Finding the right share of Si replaced by Sn for a target lattice parameter b in SiGe3 (Cm)

At which share of Si replaced by Sn does the lattice parameter b of SiGe3 (Cm) come to 4.01 Å, within 0.01 Å? I tried to answer this with PET-OMAD-S calculations in UPET. The settings available to me were limited to 0, 33.3, 66.7 and 100 %.

I began with 0 %, which gives 3.95 Å.

Because I had started at an extreme setting and fallen short, there was only one direction left to go. I moved to 33.3 % and obtained 4.01 Å. That is close enough to the target of 4.01 Å, so the search ends after two runs.